We used VASP 6.6.1 with PBEsol to work out which biaxial strain in the (001) plane gave Al2Pt (antifluorite) a volume per atom of 17.281 Å³, allowing 0.030 Å³ either way. Only the settings -1, 0, +1 and +2 % are admissible for the calculations.

At 0 %, the starting point, the calculation gave 17.081 Å³. At this point the value was too low. We knew that stretching a crystal usually gives it more volume, so we moved to +2 %, which gave 17.368 Å³.

Joining the last two results with a straight line pointed to about +1.4 % for the target. The run at +1 %, the nearest available setting, gave 17.215 Å³. We had bracketed 17.281 Å³ between the neighbouring settings +1 % and +2 %, but both results missed it by more than the tolerance. +1 % was the closer, with 17.215 Å³. If we drew a straight line between the two, it met the target at around +1.4 %.